We search 10 crystals that contain arsenic for one with a phonon-limited hole mobility at 300 K of 1263 cm²/(V s) within 10 cm²/(V s), calculating phonon-limited hole mobility at 300 K with r2SCAN in VASP 6.6.1 for one candidate at a time. For the mobility, the bands were fitted to HSE06 in VASP, and the electron–phonon couplings come from a GGA in Quantum ESPRESSO. For each candidate, the band gap is available from earlier calculations and is given in the table below.

```
candidate,structure,band gap (eV)
Al4AsP3,Amm2,1.663
Ga3SbAsP,Imm2,0.657
SrAsH,R3m,0.986
Al2BAsP2,I-4m2,1.013
GaAl3As4,P-43m,1.507
ZrRhAs,half-Heusler,1.474
NaLi2As,Heusler,1.665
AlIn2As3,P3m1,0.687
Ga3AsP2,I-4m2,1.745
ZnAlAsSe,R3m,2.003
```

Candidates are ordered using a trend found earlier for crystals that contain arsenic, in which a larger band gap mostly goes with a lower phonon-limited hole mobility at 300 K. The first calculation, for Al2BAsP2, yields 416 cm²/(V s). The last value lies below the target. Moving to a smaller band gap, Ga3SbAsP (0.657 eV) is calculated, and 1265 cm²/(V s) is obtained. This crystal is therefore identified as the one sought, and no further candidates are examined.